Search over pressure for a target Fermi velocity in AlIr (CsCl type)

We search for the pressure at which the Fermi velocity of AlIr (CsCl type) reaches 4.629 ×10⁵ m/s within 0.040 ×10⁵ m/s, computing each run with PBE in Quantum ESPRESSO 7.5. We restrict the calculations to the settings 0, 2.5, 5 and 10 GPa, since the setup admits no others.

We begin with a run at 2.5 GPa. It gives 4.454 ×10⁵ m/s. The result falls short of the target. We test 0 GPa to learn which way the value moves and get 4.365 ×10⁵ m/s. From a linear estimate through the last two points, the target lies at about 7.4 GPa. At the nearest setting, 5 GPa, we find 4.544 ×10⁵ m/s. The direction is right and the step too small. We run next at 10 GPa, which yields 4.722 ×10⁵ m/s. Neither 5 GPa nor 10 GPa gives a result within the tolerance, although the target of 4.629 ×10⁵ m/s lies between them and no setting exists in between. The closer of the two is 5 GPa with 4.544 ×10⁵ m/s. Drawing a straight line between both results, we estimate 7.4 GPa.